At which strain along [001] under uniaxial stress does the volume per atom of Si4GeC3 (Cm) reach 12.39 Å³, to within 0.01 Å³? Calculations with PBEsol in GPAW can answer that. Runs are possible at -2, -1, 0, +1 and +2 %, and at no other settings.

The search opens at -2 %, with a result of 12.32 Å³. It is well established that stretching a crystal usually gives it more volume. Given that the current value is too low, 0 % is the natural next choice, and it yields 12.45 Å³. A linear estimate puts the target at about -0.9 %. With -1 % as the closest available setting, the calculation returns 12.39 Å³. This lands close enough to the target of 12.39 Å³, and the search stops there.